Which of 12 crystals of space group I-4 reaches a maximum zone-centre phonon frequency without LO shift of 616.9 cm⁻¹, within 20.0 cm⁻¹? To answer this, the maximum zone-centre phonon frequency without LO shift is calculated with r2SCAN in the unnamed code, one candidate after another. The volume per atom of each candidate, known from earlier calculations, is listed in the following table.

\begin{tabular}{lr}
\hline
candidate & volume per atom (Å³) \\
\hline
Zn4SiSnO8 & 12.33 \\
ZnIn2Se4 & 27.46 \\
HfSnS4 & 29.44 \\
Cu2ZnSnS4 & 19.82 \\
AlGaAg2Se4 & 24.74 \\
GaPO4 & 14.87 \\
AlCu2BS4 & 16.15 \\
ZnCuAgGeS4 & 19.95 \\
AlGaS5 & 21.20 \\
AlGaSe5 & 25.28 \\
AlGaTe5 & 33.02 \\
BeAg2GeS4 & 19.76 \\
\hline
\end{tabular}

For crystals of space group I-4, earlier results indicate that a larger volume per atom mostly comes with a lower maximum zone-centre phonon frequency without LO shift. This relation is used to direct the search. Starting with AlGaAg2Se4, the calculation gives a maximum zone-centre phonon frequency without LO shift of 348.5 cm⁻¹. This falls short of the target, and the search therefore turns to a crystal with a smaller volume per atom, namely BeAg2GeS4 (19.76 Å³). Its result is 512.3 cm⁻¹. A linear estimate from the two latest results gives a volume per atom of about 16.58 Å³ for the target, and AlCu2BS4, which at 16.15 Å³ comes nearest among the remaining crystals, gives 603.9 cm⁻¹. The search therefore ends with this crystal, which matches the target of 616.9 cm⁻¹ after three runs.